# A search of films that contain thorium for a given maximum atomic spin moment

The task is to find, among 8 films that contain thorium, one with a maximum atomic spin moment of 1.636 μB, within 0.040 μB. Candidates are calculated one by one with r2SCAN in the unnamed code. All structures come from an earlier relaxation with PBEsol. Earlier calculations give the density of states near the Fermi level for each candidate. The values are listed below.

<table>
<tr><th>candidate</th><th>crystal structure</th><th>film</th><th>DOS within 0.2 eV of the Fermi level (states/eV per atom)</th></tr>
<tr><td>Th2Co3NiAs4(100)</td><td>–</td><td>8 Å, Ni at the surface</td><td>0.5</td></tr>
<tr><td>Th2CoN3(100)</td><td>Immm</td><td>3.5 Å</td><td>0.4</td></tr>
<tr><td>ThCo2As2(100)</td><td>P4/nmm</td><td>6.2 Å</td><td>0.5</td></tr>
<tr><td>ThCo2Si2(100)</td><td>I4/mmm</td><td>4.0 Å</td><td>0.4</td></tr>
<tr><td>Th2Co3RuAs4(100)</td><td>–</td><td>8 Å, Ru at the surface</td><td>0.5</td></tr>
<tr><td>ThFe2Si2(100)</td><td>I4/mmm</td><td>4.0 Å</td><td>0.6</td></tr>
<tr><td>ThFe2SiC(100)</td><td>Cmcm</td><td>7.7 Å</td><td>0.6</td></tr>
<tr><td>Th5Mn4Pd6Si10(100)</td><td>–</td><td>10 Å, Mn at the surface</td><td>0.5</td></tr>
</table>

Earlier work on films that contain thorium links density of states near the Fermi level to maximum atomic spin moment. A higher density of states near the Fermi level mostly comes with a larger maximum atomic spin moment. The choice of candidates follows this.

1. The first candidate is ThCo2As2(100). Its maximum atomic spin moment comes out at 1.313 μB.
2. The result is below the target, so we pick a crystal with a higher density of states near the Fermi level. This is ThFe2Si2(100), with 0.6 states/eV per atom. It yields 1.622 μB.

The result matches the target within the tolerance. The search ends with this crystal after two runs.